## Selecting among crystals that contain caesium by minimum direct gap

The aim was to identify which of 8 crystals that contain caesium had a minimum direct gap of 2.0 eV within 0.1 eV. Candidates were calculated one after the other with PBE+D3 in ABINIT 10.8.3. The geometries were taken from an earlier relaxation with PBE. The following table contains the mean atomic mass of all candidates, which was known in advance.

```
candidate     structure  mean atomic mass (u)
Cs2Sn2Br3Cl3      P-4m2                    85
Cs2Sr2Br3Cl3      P-4m2                    79
Cs2Pb2Br3Cl3      P-4m2                   103
CsAu3O2           P-3m1                   126
CsRbMg2Cl6        P-6m2                    48
Cs2Ba2Br3Cl3      P-4m2                    89
CsAu          CsCl type                   165
CsP4F13             I-4                    28
```

Among crystals that contain caesium, a higher mean atomic mass had mostly gone with a smaller minimum direct gap in earlier results, and this was used to select the next candidate. The calculation for CsAu, the first candidate, yielded 1.8 eV. As the result was too low, CsAu3O2 followed, with a lower mean atomic mass of 126 u. It gave 2.0 eV. The calculation for CsAu3O2 gave 2.0 eV, which met the target of 2.0 eV. In total, two runs were needed.